**Looking through films with (100) faces that contain silicon for a given net spin moment per atom**

We're looking among 12 films with (100) faces that contain silicon for one with a net spin moment per atom of 0.647 μB, give or take 0.040 μB. Each candidate is calculated with PBEsol in VASP, one after the other. We can start from what earlier calculations tell us, namely the density of states near the Fermi level of each candidate:

| candidate | crystal structure | film | DOS within 0.2 eV of the Fermi level (states/eV per atom) |
|---|---|---|---|
| LiLaFe2Si2(100) | – | 8 Å, Li at the surface | 0.8 |
| V2W5Si5Ge3(100) | – | 8 Å, V at the surface | 0.7 |
| LaFeSi(100) | P4/nmm | 4.0 Å | 0.4 |
| Co2Si(100) | Pnma | 4.8 Å | 1.2 |
| LaMnSi(100) | P4/nmm | 10.0 Å | 0.8 |
| Th5Mn4Pd6Si10(100) | – | 10 Å, Mn at the surface | 0.8 |
| PrMnCoSi2(100) | I-4m2 | 4.0 Å | 2.2 |
| Co3Ru3Si3Ge2Sn(100) | – | 14 Å, Sn at the surface | 0.6 |
| TiMnSi2(100) | Pmn2_1 | 3.8 Å | 1.0 |
| NdMn2Si2(100) | I4/mmm | 3.9 Å | 1.5 |
| CsFe2SiAs(100) | I4mm | 7.3 Å | 0.8 |
| ThCo2Si2(100) | I4/mmm | 6.0 Å | 0.9 |

The choice is guided by earlier results for films with (100) faces that contain silicon, in which a higher density of states near the Fermi level mostly came with a larger net spin moment per atom. We start with V2W5Si5Ge3(100), and its net spin moment per atom comes out at 0.141 μB. Since that's too low, we look for a higher density of states near the Fermi level. For Co2Si(100) the density of states near the Fermi level is 1.2 states/eV per atom, and the result is 0.625 μB. This result falls within the tolerance, which makes this crystal the one being looked for.